Which biaxial strain in the (0001) plane gives BaReO3 (P6_3mc) an in-plane stress of -1.83 GPa, to within 0.30 GPa? This is determined by calculations with PBEsol in VASP 6.6.1. No settings other than -2, -1, +1 and +2 % can be run.

Run 1, at -2 %: -3.60 GPa.

The current value is too low. Since more stretching needs more tensile stress, the next run uses -1 %, which gives -1.67 GPa.

This is within the tolerance, and the search ends after two runs.

Exactly -1.83 GPa corresponds to roughly -1.08 %, interpolated between the runs.